## How the biaxial strain in the (001) plane sets the volume per atom of ZrTiO4 (I-4m2)

The aim here is to find the biaxial strain in the (001) plane at which ZrTiO4 (I-4m2) has a volume per atom of 12.77 Å³, give or take 0.01 Å³, using calculations with PBEsol in VASP. The choice is limited, as the calculations can be carried out only at -1, 0, +1 and +2 %.

Starting at +1 %, we obtain 12.86 Å³. At this point the value is too high. It is well established that stretching a crystal usually gives it more volume, so 0 % is the sensible next step. It gives 12.77 Å³. The run at 0 %, with 12.77 Å³, meets the target, so we can stop after two runs.